**Adjusting pressure to reach a target volume per atom for Sn2TeS (P4/mmm)**

To identify the pressure giving a volume per atom of 29.57 Å³ (tolerance 0.07 Å³) for Sn2TeS (P4/mmm), we performed RPBE calculations in VASP at several settings. Runs are available at 0, 0.5, 1 and 2 GPa and at no other settings.

The first run, at 0 GPa, gives 30.29 Å³. The value obtained so far is too high. Since pressure lowers the volume per atom, the next run was made at 0.5 GPa, which gives 29.94 Å³.

A straight line through the last two runs reaches the target at about 1.03 GPa. The nearest available setting is 1 GPa, which gives 29.60 Å³. With the target of 29.57 Å³ now matched within the tolerance, the search ends after three runs.